Searching crystals of two elements for a target elastic constant C12

Among 14 crystals of two elements, one with an elastic constant C12 of 95.9 GPa is sought, within 7.0 GPa. The candidates are calculated one by one with PET-OMAD-S in UPET 0.3.1. Previously calculated values of the volume per atom are shown below. Each row is one candidate.

| candidate | volume per atom (Å³) |
|---|---|
| Zr5Hf (P6/mmm) | 22.08 |
| Ba3Si2 (P4_32_12) | 31.96 |
| MgAu (CsCl type) | 17.23 |
| TiIr3 (Cu3Au type) | 14.06 |
| PbO (rock salt) | 17.41 |
| PtPb (NiAs type) | 21.96 |
| Na2O (antifluorite) | 14.17 |
| TaNi3 (I4/mmm) | 11.90 |
| PdPt (P4/mmm) | 14.71 |
| Sn3N4 (I-43d) | 14.68 |
| YHg (CsCl type) | 24.59 |
| Hg3Sb (Fm-3m) | 24.00 |
| AlCu (P4/mmm) | 12.98 |
| RhBi (NiAs type) | 20.55 |

Candidates are chosen with one trend in mind. In earlier results for crystals of two elements, those with a larger volume per atom mostly show a lower elastic constant C12. The search starts with PdPt. The result is 156.9 GPa. This is too high. So a crystal with a larger volume per atom is next: RhBi, with 20.55 Å³. It gives 114.9 GPa. By a straight line through the last two results, the target lies near a volume per atom of 23.19 Å³. The next candidate is Hg3Sb, with 24.00 Å³. It gives 52.1 GPa. The linear estimate for the volume per atom is about 21.59 Å³. Of the remaining crystals, PtPb is closest, at 21.96 Å³. The value is 91.9 GPa. The target is met by PtPb, with 91.9 GPa, after four runs.